Calculations with r2SCAN in VASP are used to establish the biaxial strain in the (001) plane that gives MgZnS2 (Cm) a band gap of 3.16 eV, to within 0.02 eV. Runs are limited to the following settings: -1.2, 0, +1.2 and +2.4 %.

At 0 %, a value of 3.44 eV is obtained.

Too high a value is obtained, and with one run alone the direction cannot be judged. A second run at +1.2 % gives 3.30 eV.

A straight line through the last two runs reaches the target at about +2.4 %. The nearest available setting, +2.4 %, gives 3.15 eV.

Agreement with the target within the tolerance is reached, and the search is closed, three runs having been made.